This section seeks the strain along [110] under uniaxial stress that brings the mean nearest-neighbour distance of ZnCu2GeS4 (I-4) to 2.294 Å within 0.001 Å, using a series of PET-OMat-S calculations in UPET. The set of settings at which calculations were possible is limited to -3, -2, -1 and 0 %.

Calculated at 0 %, the value is 2.298 Å. The search has so far produced a value that is too high. As stretching a crystal usually moves its atoms apart, the next run is made at −2 %, which returns 2.291 Å. The last two results, joined by a straight line, indicate a setting of about −1.1 %. The next run uses the closest available value, −1 %, and gives 2.294 Å. Since this agrees with the target of 2.294 Å to within the tolerance, the search concludes after three runs.

The runs described above are collected in the following table, in the order in which they were carried out.

| strain (%) | mean nearest-neighbour distance (Å) |
|---|---|
| 0 | 2.298 |
| −2 | 2.291 |
| −1 | 2.294 |